**Finding the pressure that gives HgTe (zinc blende) a chosen density**

The aim here is a density of 8.363 g/cm³ for HgTe (zinc blende), to within 0.060 g/cm³, by adjusting the pressure. Each trial is a calculation with r2SCAN in GPAW 26.7.0. The calculations can only be carried out at a fixed set of settings, namely 0, 2, 4, 6 and 8 GPa.

Starting at 0 GPa, the calculation returns 7.673 g/cm³. The value so far is too low. Since pressure raises the density, the next setting to try is 4 GPa, on the side this points to. It gives 8.321 g/cm³. With this, the target of 8.363 g/cm³ is met within the tolerance, and no further runs are needed.